Here we search for the biaxial strain in the (001) plane that brings the in-plane stress of BaFeO3 (cubic perovskite) to 2.210 GPa, to within 0.200 GPa. Each trial is a calculation with PBE in SIESTA 5.4.2. Only -1, -0.5, +0.5 and +1 % are available as settings for the runs, and any answer must be chosen from among them.

Our first calculation, at −1 %, yields −2.705 GPa.

Because the current value is too low, we need to push it the other way. Here a basic physical fact helps: more stretching needs more tensile stress. Following it, we choose +0.5 % and obtain 0.953 GPa.

The last two runs define a straight line that crosses the target at around +1.02 %. At +1 %, the closest setting to that, the result is 2.255 GPa.

That is close enough to 2.210 GPa, so the answer is +1 %, where the value is 2.255 GPa. Altogether we needed three runs.